Finding a crystal with a wanted density of states near the Fermi level among films with (100) faces that contain nickel

Using the unnamed code with PBEsol, the density of states near the Fermi level is calculated for one candidate at a time, to find which of 14 films with (100) faces that contain nickel has a value of 0.967 states/eV per atom, within 0.030 states/eV per atom.

The mean nearest-neighbour distance of each candidate is already known from earlier calculations and is listed in the table below.

| candidate | crystal structure | film | mean nearest-neighbour distance (Å) |
|---|---|---|---|
| CaZnNiP2(100) | I-4m2 | 5.8 Å | 2.411 |
| MgNi2Ag2(100) | – | 8 Å, Mg at the surface | 2.560 |
| Ti2NiPtSi2(100) | Pmn2_1 | 3.7 Å | 2.401 |
| ThNi(100) | Pnma | 6.9 Å | 2.671 |
| CoNiSi2(100) | P2_1 | 8.8 Å | 2.246 |
| Fe5Ni2(100) | C2/m | 8.2 Å | 2.390 |
| FeNi(100) | C2/m | 8.1 Å | 2.431 |
| NiPtSi(100) | I-4m2 | 7.8 Å | 2.336 |
| CoNi2Si6(100) | Immm | 7.6 Å | 2.303 |
| TiNiSi(100) | Pnma | 12.2 Å | 2.360 |
| CoNiRh2(100) | – | 8 Å, Ni at the surface | 2.499 |
| Y2Ni2Ge(100) | Immm | 6.1 Å | 2.539 |
| MnGaNi2(100) | – | 8 Å, Mn at the surface | 2.441 |
| CoNiSi4(100) | C2/m | 18.5 Å | 2.283 |

Previous results for films with (100) faces that contain nickel indicate that the density of states near the Fermi level is mostly higher where the mean nearest-neighbour distance is larger. This relation guided the search. The search starts with MgNi2Ag2(100), which gives 0.700 states/eV per atom. The value is too low. The next choice is therefore ThNi(100), which has a larger mean nearest-neighbour distance of 2.671 Å, and its result is 0.949 states/eV per atom. This result is close enough to the target of 0.967 states/eV per atom, so the search ends with this crystal after two runs.